### Using pressure to adjust the Drude plasma energy of TaCo3 (Cu3Au type)

Our task is to find the pressure that brings the Drude plasma energy of TaCo3 (Cu3Au type) to 4.431 eV, within 0.004 eV. Each trial is a calculation with PBEsol, run in VASP. Only a fixed set of settings can be run: 0, 1.5, 3 and 4.5 GPa.

We start at 1.5 GPa. The result is 4.467 eV. That is too high. One run does not show which way to go, so a second run follows at 4.5 GPa. It gives 4.521 eV. A linear estimate from the last two runs puts the target at about −0.5 GPa. The closest setting we can use is 0 GPa, and it gives 4.431 eV. That value is near enough to the target, so we stop after three runs.